Matching a target density within crystals of space group R-3m

This report follows a search among 15 crystals of space group R-3m. The target is a density of 6.6 g/cm³ within 0.1 g/cm³, and we calculate each candidate with rev-vdW-DF2 in VASP 6.6.1.

Each candidate comes with a known mean atomic mass, listed below.

| candidate | mean atomic mass (u) |
|---|---|
| Pb4Sb2Te2S5 | 114.4 |
| GeSe2 | 76.9 |
| Ba2N | 96.2 |
| KSbO2 | 48.2 |
| Pb4P2Te2S5 | 100.5 |
| BSe | 44.9 |
| Bi2Te2Se | 150.4 |
| Sb8Se9 | 99.1 |
| As2Te2Se | 96.8 |
| MnBi2P2I2 | 112.7 |
| In2Te3 | 122.5 |
| PbSnS2 | 97.5 |
| PdBr2 | 88.7 |
| Sb2Te2Se | 115.5 |
| CoCl2 | 43.3 |

The choice follows a trend from earlier results for crystals of space group R-3m: where the mean atomic mass is higher, the density is mostly higher.

1. The search begins with Sb2Te2Se. Its density is 6.2 g/cm³.
2. The result is too low, so we move to a crystal with a higher mean atomic mass: In2Te3, with 122.5 u. It gives 6.6 g/cm³.

This crystal meets the criterion, and the search closes.